Which of 8 films that contain aluminium has a band gap of 0.883 eV, within 0.100 eV? The band gap is calculated with PBEsol in VASP 6.6.1, one candidate at a time. The mean nearest-neighbour distance of every candidate is known from previous calculations and is tabulated as follows.

```
candidate           crystal structure                     film  mean nearest-neighbour distance (Å)
Al2O3(10-11)                     R-3c                    5.9 Å                               1.8165
Al3SbAs2(11-20)                  P3m1                    4.1 Å                               2.4438
Al4CoRu(11-20)                   R-3m                    8.1 Å                               2.4082
Al5InSeC3S2(10-10)                  –  10 Å, In at the surface                               2.0481
Al2Fe3Rh5(110)                      –  10 Å, Al at the surface                               2.5335
Al4C3(11-20)                     R-3m                    6.7 Å                               1.9524
Y3AlO6(010)                        Cm                    6.9 Å                               2.0001
AlAuSn2(11-20)                  P-3m1                    4.5 Å                               2.6601
```

The choice is guided by earlier results for films that contain aluminium: in these, a larger mean nearest-neighbour distance mostly accompanies a smaller band gap.

The calculation for Al4CoRu(11-20), the first candidate, gives a band gap of 0.000 eV. The value lies below the target. The next candidate has a smaller mean nearest-neighbour distance: Al5InSeC3S2(10-10), at 2.0481 Å, which gives 0.908 eV. This matches the target of 0.883 eV within the tolerance, so the search is complete.